This search covers 9 crystals of space group R3m. It looks for an elastic constant C44 of 19.36 GPa, within 4.00 GPa. Each run is a PW91 calculation in SIESTA 5.4.2 for a single candidate. For each candidate, the mean nearest-neighbour distance was calculated earlier. The table below collects these values.

| candidate | mean nearest-neighbour distance (Å) |
|---|---|
| Mg2SeS | 2.5162 |
| AlInO3 | 1.9644 |
| MgGeN2 | 1.9102 |
| ZnGeN2 | 1.9058 |
| In2SbP | 2.6722 |
| Cd2SeS | 2.5980 |
| GaBP2 | 2.1169 |
| Hg2SeS | 2.6252 |
| TiWCN | 2.1402 |

For crystals of space group R3m, earlier results link the mean nearest-neighbour distance to the elastic constant C44. A larger mean nearest-neighbour distance mostly means a lower elastic constant C44. Candidates are chosen accordingly.

The search starts with ZnGeN2. The calculated elastic constant C44 is 58.50 GPa. Since the value is too high, TiWCN follows. Its mean nearest-neighbour distance of 2.1402 Å is larger. The calculation gives 160.34 GPa. TiWCN did not bring the result closer. The mean nearest-neighbour distance is only a rough guide. Since the value is too high, In2SbP follows. Its mean nearest-neighbour distance of 2.6722 Å is larger. The calculation gives 20.53 GPa. This is the crystal looked for. The search concludes.